Our question is at what strain along [1-100] under uniaxial stress the uniaxial stress of HfTi4Se10 (P-3m1) reaches -0.88 GPa, allowing a tolerance of 0.20 GPa. To answer it, we run calculations with PBE+D3(BJ) in VASP. Only -1.5, -0.75, +0.75 and +1.5 % are available as settings for the runs, and any answer must be chosen from among them.

The first run is made at +1.5 % and gives a value of 1.58 GPa. Since the result so far is too high and since more stretching needs more tensile stress, the sensible next step is +0.75 %. Running it gives 0.81 GPa. From a linear estimate based on the latest two runs, the target should be reached at about -0.90 %. We choose -0.75 % as the nearest setting and obtain -0.82 GPa. The result lies within the tolerance, which means the search is finished. Reaching -0.88 GPa took three runs.